This section identifies which of 10 films that contain manganese has a net spin moment per atom of 1.271 μB, within 0.060 μB. The net spin moment per atom is calculated for one candidate at a time with PBE in Quantum ESPRESSO.

From earlier calculations, the candidates have the following values of mean nearest-neighbour distance.

| candidate | crystal structure | film | mean nearest-neighbour distance (Å) |
|---|---|---|---|
| MnS2(001) | Pa-3 | 5.5 Å | 2.241 |
| MnAlAu2(110) | Heusler | 9.0 Å | 2.750 |
| Mn2NiAg(110) | P4/mmm | 6.1 Å | 2.554 |
| CaMn2Pb2(100) | I4/mmm | 6.8 Å | 2.768 |
| MnCoAs2(100) | Pmn2_1 | 5.2 Å | 2.342 |
| Nb3Mn3Sn2As4(10-10) | – | 9 Å, Sn at the surface | 2.541 |
| VMnN2(11-20) | R-3m | 4.3 Å | 1.980 |
| MnFeCoPt(110) | P4mm | 4.1 Å | 2.448 |
| MnFeCo2(010) | Immm | 8.1 Å | 2.424 |
| CaMnO3(100) | Pnma | 5.4 Å | 1.902 |

The choice of candidates rests on a trend seen in earlier results for films that contain manganese, where a larger mean nearest-neighbour distance mostly comes with a larger net spin moment per atom.

The search begins with MnS2(001), whose net spin moment per atom comes out as 1.000 μB.

The value lies below the target. The search therefore moves to MnCoAs2(100), with a larger mean nearest-neighbour distance of 2.342 Å, and obtains 0.879 μB.

Against the expected trend, MnCoAs2(100) gives a result further from the target. The mean nearest-neighbour distance is evidently not the only factor, and the search goes on. As the result falls short of the target, the next candidate has a larger mean nearest-neighbour distance. This is Nb3Mn3Sn2As4(10-10), at 2.541 Å, which gives 0.840 μB.

Contrary to the guide, the result for Nb3Mn3Sn2As4(10-10) lies further from the target. The mean nearest-neighbour distance alone does not decide the outcome, so the search proceeds. Since the result is too low, MnAlAu2(110) is chosen next for its larger mean nearest-neighbour distance (2.750 Å). Its calculation yields 1.042 μB.

As the result falls short of the target, the next candidate has a larger mean nearest-neighbour distance. This is CaMn2Pb2(100), at 2.768 Å, which gives 1.284 μB.

This crystal thus meets the target of 1.271 μB within the tolerance and ends the search after five runs.